**Screening crystals of three elements for maximum zone-centre phonon frequency without LO shift**

Calculations with PBE+D3(BJ) in VASP, carried out for one candidate at a time, are used to find which of 14 crystals of three elements has a maximum zone-centre phonon frequency without LO shift of 591.33 cm⁻¹ within 20.00 cm⁻¹.

Values of volume per atom for the candidates, obtained in earlier calculations, are collected in the table below.

```
candidate,structure,volume per atom (Å³)
Al2SbAs,R3m,25.890
SbAsP2,P1,21.244
Zn2NCl,R3m,16.592
ZnGeN2,R3m,11.691
TaSbCl8,P2,28.872
ZrSnS4,P-3m1,22.121
SnTeSe,P6_3mc,27.360
AlIO,Pmmn,19.046
ZnCd2Cl6,C2/m,23.739
Zr2SeS3,P3m1,22.426
AlCuO2,P4/mmm,10.493
Bi2Te2S,R3m,30.538
Al4As3P,Cm,22.104
AlPS4,P-42c,23.314
```

Earlier results for crystals of three elements show that those with a larger volume per atom mostly have a lower maximum zone-centre phonon frequency without LO shift. This trend guides the choice of candidates. For the first candidate, Al4As3P, the calculation gives 419.57 cm⁻¹. Since the result is too low, Zn2NCl is chosen next for its smaller volume per atom (16.592 Å³). Its calculation yields 584.02 cm⁻¹. With its result inside the tolerance, this crystal is the one sought, and no further candidates are examined.